Which share of Se replaced by Te brings the mean nearest-neighbour distance of BeSe (zinc blende) to 2.251 Å? We accept results within 0.005 Å. Each run is done with UPET at the PET-OMat-S level. Runs are only possible at 0, 16.7, 50, 83.3 and 100 %.

The search begins at 100 %, with a result of 2.454 Å.

Run one sat at the edge of the available settings. The value it gave was too high. So the search can only move one way from here. Next up is 83.3 %, which gives 2.366 Å.

A straight line through the last two points hits the target near 61 %. Running at 50 %, the closest setting, gives 2.298 Å.

A linear estimate from the last two points puts the target near 27 %. We run 16.7 %, the closest setting. It gives 2.254 Å.

This value is close enough to the target of 2.251 Å. The search took four runs.

Here is the full list of runs. The order is the order in which they were made.

```
share replaced (%)	mean nearest-neighbour distance (Å)
100	2.454
83.3	2.366
50	2.298
16.7	2.254
```